Finding the biaxial strain in the (0001) plane at which MgZnSe2 (P3m1) has the desired maximum zone-centre phonon frequency without LO shift

For MgZnSe2 (P3m1), the biaxial strain in the (0001) plane is sought at which the maximum zone-centre phonon frequency without LO shift equals 288.66 cm⁻¹ to within 0.60 cm⁻¹. The calculations use PBEsol in VASP 6.6.1. The available settings are limited to -1.6, -0.8, 0, +0.8 and +1.6 %, and no runs can be made at other values.

A first run is made at 0 %. It gives 291.98 cm⁻¹. As the value is above the target and one run cannot show the direction, the next run is at −1.6 %. The result is 297.49 cm⁻¹.

The last two runs, joined by a straight line, point to about +0.96 %. At +0.8 %, the nearest setting available, the result is 289.07 cm⁻¹. This is within the tolerance, and the search ends here.